### Screening crystals that contain arsenic by band gap

Among 10 crystals that contain arsenic, we look for a band gap of 4.2 eV, within 0.1 eV. Calculations with LDA in FLEUR test the candidates one after another. Each crystal structure was first relaxed with HSE06, then used in these calculations. Each candidate comes with a known mean atomic mass:

```
candidate,mean atomic mass (u)
CdSiAsP (Cc),61.60
MgGeSbAs (I2_12_12_1),73.40
MgGeAs2 (I-42d),61.69
YAsO3 (R3m),42.36
B2SbAs (Cm),54.58
Ba2TaAsO6 (Fm-3m),62.65
InAsO3 (R3m),47.55
SrCa2AsN (P4/mmm),51.34
ZnGeAs2 (I-42d),71.96
MgZnGe2As4 (I-4),66.83
```

Among crystals that contain arsenic, a higher mean atomic mass mostly goes with a smaller band gap. Earlier results show this. We use it to pick the next candidate.

The first candidate is Ba2TaAsO6. Its band gap comes out at 2.3 eV. This falls short. A lower mean atomic mass should help, so InAsO3 is tried. Its mean atomic mass is 47.55 u, its result 2.5 eV. That is too low. So a crystal with a lower mean atomic mass comes next: YAsO3, whose mean atomic mass is 42.36 u. It gives 4.2 eV. That is close enough to 4.2 eV. The search ends after three runs.